Out of 9 crystals of space group P-3m1, which one has a band gap of 3.48 eV, to within 0.30 eV? I calculated the candidates one by one with HSE06@PBE in GPAW. Before these calculations, the structures had been relaxed with a different method, PBE.

Here is the mean atomic mass of every candidate, which is already available.

| candidate | mean atomic mass (u) |
|---|---|
| Al2GaN3 | 27.6 |
| BaMg2As2 | 67.2 |
| TlAu3O2 | 137.9 |
| Li3Ta2NbO9 | 41.3 |
| Ca2MgF6 | 24.3 |
| K3Ta2NbO9 | 47.7 |
| Ba3HfSn2O9 | 64.8 |
| Na2LiF3 | 18.3 |
| Na3Ta2NbO9 | 44.5 |

For crystals of space group P-3m1, earlier results show that those with a higher mean atomic mass mostly have a smaller band gap. That helps decide which candidate to try next.

I started with Ca2MgF6, whose band gap comes out as 8.48 eV. Too high, so the next choice is BaMg2As2, whose mean atomic mass is higher at 67.2 u. The result is 1.70 eV. From a straight line through the two most recent results, the target should sit at a mean atomic mass of about 55.9 u. The best match left is K3Ta2NbO9 at 47.7 u, giving 3.69 eV. So this is the one, and the search ends after three runs.